Which of 12 crystals that contain gallium has a Debye temperature of 301 K, to within 6 K? We calculate the Debye temperature for one candidate at a time, using PBEsol in VASP.

Here is the mean nearest-neighbour distance of each candidate, as found in earlier calculations.

| candidate | structure | mean nearest-neighbour distance (Å) |
|---|---|---|
| Ga4SbAs3 | Pmm2 | 2.48 |
| Ga4As3P | Amm2 | 2.40 |
| Ga3InAs2N2 | P3m1 | 2.16 |
| AlGa4Sb5 | R3m | 2.65 |
| GaIn2As3 | I-4m2 | 2.56 |
| GaW3C | Pm-3m | 2.23 |
| ZnGaAgSe3 | Cm | 2.44 |
| LuAlGa2O6 | R3 | 1.94 |
| Lu2GaInO6 | R3 | 2.06 |
| AlGa3Ir4 | Im-3m | 2.61 |
| Ga2InAsP2 | Cm | 2.40 |
| GaIn3H12 | R-3m | 1.84 |

Among crystals that contain gallium, a larger mean nearest-neighbour distance has mostly gone with a lower Debye temperature in earlier results, and this helps us decide what to try next.

The first candidate is Ga3InAs2N2. Its Debye temperature comes out as 319 K. Since the value is too high, we look for a larger mean nearest-neighbour distance. GaW3C has 2.23 Å, and its result is 382 K. The result for GaW3C has moved away from the target, against the rule of thumb, so mean nearest-neighbour distance is not all that counts. We carry on with the search. We are above the target, so we go to Ga4SbAs3, whose mean nearest-neighbour distance is larger at 2.48 Å. This gives 305 K. Ga4SbAs3 meets the target with 305 K.